**Search over pressure for the volume per atom of HfNb4N5 (Immm)**

Goal: find the pressure at which the volume per atom of HfNb4N5 (Immm) reaches 10.70 Å³, within 0.02 Å³. Calculations with PBEsol in Quantum ESPRESSO 7.5. Runs are possible only at 0, 5, 10 and 15 GPa.

At 15 GPa the result is 10.24 Å³. As pressure lowers the volume per atom, a value that is too low calls for a step toward 5 GPa. That run gives 10.53 Å³. Straight-line estimate: −0.9 GPa. Next run at 0 GPa, the nearest available, returns 10.69 Å³. The target is met within tolerance after three runs. No further runs.